Looking through crystals that contain lutetium for a set value of mean nearest-neighbour distance

The question is which of 11 crystals that contain lutetium has a mean nearest-neighbour distance of 2.0158 Å, to within 0.0400 Å. The mean nearest-neighbour distance is calculated for one candidate at a time with PET-MAD-S 1.6 in UPET 0.3.1. The mean atomic mass of every candidate is already known and is listed below.

| candidate | mean atomic mass (u) |
|---|---|
| LuSc2AlO6 (P-6m2) | 38.79 |
| LuYAl4C4 (P4/m) | 41.98 |
| Lu2ScAl9 (P-3m1) | 53.14 |
| BaLu2Ta (P-6m2) | 167.06 |
| LuIn3 (Cu3Au type) | 129.86 |
| Lu2ScGaO6 (P-6m2) | 56.06 |
| La4LuSc3O12 (P-1) | 52.87 |
| LuYCl6 (Fm-3m) | 59.57 |
| LiLu (CsCl type) | 90.95 |
| Sr2LuVO6 (P4/mmm) | 49.71 |
| LuNbN2F2 (P-4m2) | 55.65 |

Earlier results for crystals that contain lutetium show that those with a higher mean atomic mass mostly have a larger mean nearest-neighbour distance, which guides the choice here.

1. First up is BaLu2Ta, which gives 3.1451 Å.
2. Too high. Moving to a lower mean atomic mass, we try LiLu (90.95 u), which gives 3.0779 Å.
3. Since that is too high, LuSc2AlO6 is run next for its lower mean atomic mass (38.79 u). It gives 2.0068 Å.

That is the one. Three runs in all.